The task: among 9 films with (110) faces, find one whose surface energy is 0.36 J/m², within 0.08 J/m². We run LDA in SIESTA 5.4.2 for one crystal at a time. From earlier calculations, each candidate has a known mean nearest-neighbour distance. The table collects them.

| candidate | crystal structure | film | mean nearest-neighbour distance (Å) |
|---|---|---|---|
| Ti2C(110) | Fd-3m | 8.6 Å | 2.0585 |
| Sn(110) | fcc | 6.8 Å | 3.0363 |
| Nb2WMo2(110) | C2/m | 8.5 Å | 2.6064 |
| SnPb2TeSe2(110) | I4/mmm | 6.1 Å | 2.8419 |
| Cu2AuSn3(110) | C2/m | 8.2 Å | 2.5903 |
| CaTe(110) | rock salt | 6.7 Å | 3.0646 |
| ScInN2(110) | P4/mmm | 6.9 Å | 2.2132 |
| NbC(110) | zinc blende | 5.1 Å | 2.0254 |
| InCuSe2(110) | I-42d | 8.2 Å | 2.4125 |

Earlier results for films with (110) faces link the two properties the opposite way: a larger mean nearest-neighbour distance mostly comes with a lower surface energy. This holds for films with (110) faces, and we use it to guide the choice.

1. We start with Ti2C(110). The result is 2.40 J/m².
2. Too high. The next candidate should have a larger mean nearest-neighbour distance. We choose SnPb2TeSe2(110), whose mean nearest-neighbour distance is 2.8419 Å, and get 0.32 J/m².

The search is over after two runs: this crystal is the one we were looking for.